Which of 9 crystals of four elements has a band gap of 0.9 eV, within 0.1 eV? To find out, the band gap is calculated with LAK in VASP, one candidate at a time. For every candidate, the mean nearest-neighbour distance is known from previous calculations, as the following table shows.

\begin{tabular}{lrr}
\hline
candidate & structure & mean nearest-neighbour distance (Å) \\
\hline
HfTiPb2O6 & Imm2 & 2.0537 \\
Zn3AlInO6 & R3m & 1.9706 \\
LaTiNO2 & Pmma & 2.1037 \\
CoNi2RuSi8 & P2/m & 2.3282 \\
HfTaCN & R3m & 2.2419 \\
Al2GaInO6 & R3 & 1.9298 \\
TiTaCN & P4/mmm & 2.1955 \\
YSc2Al2N5 & R3m & 2.1901 \\
TaNb3CN3 & Pmm2 & 2.2381 \\
\hline
\end{tabular}

For crystals of four elements, previous calculations show that those with a larger mean nearest-neighbour distance usually have a smaller band gap, and the search makes use of this trend. To start with, HfTiPb2O6 is calculated and gives 2.9 eV. Being too high, the result points towards a larger mean nearest-neighbour distance, so HfTaCN is tried next. Its mean nearest-neighbour distance is 2.2419 Å, and it yields 0.0 eV. Joining the last two results with a straight line points to a mean nearest-neighbour distance of about 2.1835 Å. Among those still untried, YSc2Al2N5 (2.1901 Å) is nearest, and its result is 0.9 eV. The result sits close enough to the target to settle the matter, and the search ends with this crystal after three runs.